Candidates among crystals of space group P6_3/mmc with a prescribed band gap

A crystal with a band gap of 1.634 eV, to within 0.100 eV, is to be found among 10 crystals of space group P6_3/mmc. Each candidate is calculated in turn with HSE06 in VASP 6.6.1. Earlier calculations provide the formation energy of every candidate. The values are shown below.

```
candidate  formation energy (eV/atom)
NaBeP                          -0.533
TiO2                           -3.200
KTaO2                          -2.150
NaBeAs                         -0.497
NaTaO2                         -2.325
NaBeSb                         -0.261
BaAgP                          -0.842
LaCuO2                         -2.485
YCuO2                          -2.587
NaBeBi                         -0.080
```

For crystals of space group P6_3/mmc, earlier results indicate that the band gap mostly falls as the formation energy rises. Candidates were therefore chosen on this basis.

NaBeBi is calculated first. A band gap of 1.287 eV is obtained.

A crystal with a lower formation energy is required, as the last value is too low. NaBeAs, whose formation energy is -0.497 eV/atom, yields 1.979 eV.

A straight line through the last two results puts the target at a formation energy of about -0.289 eV/atom. Of the remaining candidates, NaBeSb comes closest with -0.261 eV/atom, and it gives 1.455 eV.

For the formation energy, the data obtained so far and the rule guiding the search place the wanted crystal between -0.497 eV/atom and -0.261 eV/atom. No untried candidate is found in this range, and the search is therefore closed without a match. Across three runs, the result nearest to 1.634 eV was recorded for NaBeSb, at 1.455 eV.